Calculations with CHGNet 0.3.0+D3(BJ) in the chgnet package were used to find at which pressure the density of MgCdSnO3 (P4mm) came to 6.3 g/cm³, within 0.1 g/cm³. The available settings were limited to 0, 2, 4 and 6 GPa, and no runs were made at other values.

A first calculation at 4 GPa yielded 6.5 g/cm³. It was known that pressure raises the density. As the value was too high, 2 GPa was chosen next, and it gave 6.3 g/cm³. This met the tolerance, and the search stopped after two runs.